The question for ZrTaC2 (R-3m) is at which shear strain between [1-100] and [0001] its mean nearest-neighbour distance reaches 2.230 Å, within 0.002 Å. We answer it with revTPSS calculations in VASP. The calculations can only be run at the following settings: 0, +1.5, +3 and +4.5 %.

At 0 %, the starting point, the result is 2.263 Å. Since the first run, made at the end of the range, gave a value that was too high, every setting that could lower it lies on the same side. We take +3 % next and find 2.231 Å. This is within the tolerance of the target, so the search ends here.